The question here is at which biaxial strain in the (001) plane the band gap of Al4As3P (Pmm2) reaches 1.506 eV, within 0.010 eV. Calculations with r2SCAN in VASP are used to answer it. Only the settings -2.4, -1.6, -0.8 and 0 % were available for the runs.

A first run is made at 0 % and gives 1.657 eV.

A value that is too high at an end of the range leaves just one direction to go. So the search moves to -0.8 %. This run gives 1.585 eV.

The last two runs, joined by a straight line, place the target at about -1.68 %. At -1.6 %, the nearest setting to that, the result is 1.509 eV.

The tolerance is satisfied at this point, which concludes the search.